# Finding the pressure that sets the mean nearest-neighbour distance of SrHf2SnO6 (P4/mmm)

Goal: find the pressure that gives SrHf2SnO6 (P4/mmm) a mean nearest-neighbour distance of 2.201 Å, to within 0.001 Å. Each run is a PBEsol calculation in GPAW 26.7.0. The available settings are 0, 2, 4 and 6 GPa. No other settings can be run.

At 4 GPa, the first run gives 2.208 Å. The current value is too high, and pressure usually brings the atoms closer together. We therefore try 6 GPa and get 2.201 Å. That is close enough to 2.201 Å. The search stops after two runs.